Finding a target effective hole mass among crystals of four elements

We search 10 crystals of four elements for an effective hole mass of 0.29 mₑ, within 0.02 mₑ, running rSCAN in VASP on a single candidate at each step. The crystal structures come from a prior relaxation with r2SCAN. Earlier calculations provide the following values of the band gap for the candidates.

```
candidate           band gap (eV)
Ca8BiSb3O2 (Amm2)             1.2
ZrTiPb2O6 (P4/mmm)            2.7
Rb2NaSbCl6 (Fm-3m)            3.4
Al6SbAsP4 (C222)              1.5
TiSnPb2O6 (I4mm)              2.9
Al3Ga3Sb5As (P3m1)            0.4
YScGaN3 (Imm2)                1.3
Y3Sc2AlN6 (Cm)                0.7
B3SbAsP (Imm2)                0.7
BeCd4Te3Se2 (Cm)              1.0
```

Earlier results for crystals of four elements show that those with a larger band gap mostly have a larger effective hole mass. This guides the choice of the next candidate.

1. The first candidate is Al6SbAsP4, with an effective hole mass of 0.32 mₑ.
2. To bring the result down toward the target, we choose a smaller band gap: YScGaN3 with 1.3 eV, giving 0.50 mₑ.
3. The result for YScGaN3 increases the distance to the target, against expectation from its band gap. The search proceeds with other candidates. Since the value is too high, the next choice is BeCd4Te3Se2, with a smaller band gap of 1.0 eV. The calculation returns 0.28 mₑ.

This meets the target of 0.29 mₑ, and the search stops after three runs.